### Screening crystals that contain silicon for a target band gap

Question: which of 12 crystals that contain silicon has a band gap of 5.544 eV, within 0.200 eV? The band gap is calculated with HSE06@PBE in GPAW, one candidate at a time. Structures come from an earlier relaxation with r2SCAN. The table gives the known mean atomic mass for every candidate.

```
candidate          mean atomic mass (u)
Si3GeO8 (P3m1)                    23.74
Zr3Si6Ge3N16 (P1)                 31.58
Si3Ge3N8 (Pm)                     29.59
SiO2 (Pccn)                       20.03
HfSi2O6 (C222)                    36.74
Si2N2O (Cmc2_1)                   20.04
HfSi2PbO8 (P3)                    47.49
SiGeO4 (Cmmm)                     27.45
SiGe2 (Imma)                      57.78
Al2Ga2SiO8 (C2/m)                 26.88
Si3Ge (R3m)                       39.22
Zr3SiO8 (P-43m)                   35.81
```

Earlier results for crystals that contain silicon show that a higher mean atomic mass mostly goes with a smaller band gap, which guides the choice.

1. Starting with Si2N2O, the calculated band gap is 6.585 eV.
2. The result is too high. Next comes Si3GeO8, whose mean atomic mass is higher (23.74 u). It gives 6.710 eV.
3. Moving away from the target, Si3GeO8 shows that mean atomic mass is not the only factor. The search goes on. To come down, the next choice is Si3Ge3N8, whose mean atomic mass of 29.59 u is higher. It gives 4.880 eV.
4. A straight line through the two latest results reaches the target at a mean atomic mass of about 27.47 u. Next is SiGeO4, the closest left at 27.45 u, giving 5.181 eV.
5. To go up, the next choice is Al2Ga2SiO8, whose mean atomic mass of 26.88 u is lower. It gives 5.557 eV.

This is the crystal that was wanted, and the search ends.